## Finding the biaxial strain in its plane that gives Ge2P2Te (single layer) the wanted mean nearest-neighbour distance

For Ge2P2Te (single layer), the mean nearest-neighbour distance should come to 2.4055 Å, within 0.0020 Å, and the task is to find the biaxial strain in its plane that does this. Calculations are made with r2SCAN+D3(BJ) in GPAW. For reference, the settings that can be run are -2.4, -1.2, 0 and +2.4 %. Values in between cannot be computed directly.

At 0 % the result is 2.4186 Å.

The value so far is too high. Since stretching a crystal usually moves its atoms apart, the next run moves to -1.2 %, which gives 2.4067 Å.

This lies within the tolerance of the target, so the search ends here.